**Target minimum direct gap for Ge2SeS (Pmc2_1) through adjustment of the number of layers**

For Ge2SeS (Pmc2_1), we search for the number of layers that brings the minimum direct gap to 0.99 eV within 0.02 eV. Each run is an rVV10 calculation in VASP. We can run the calculation at 1, 2, 3 and 4 layers, and at no other setting.

A first run at 2 layers yields 1.29 eV. Since the result is too high and the direction is not yet known, a second run follows at 1 layer, giving 1.44 eV.

The last step went the wrong way, so we try 3 layers, on the other side. It gives 1.12 eV. The result moved toward the target without reaching it. Going further, to 4 layers, gives 0.98 eV. This is within the tolerance, so the search ends here.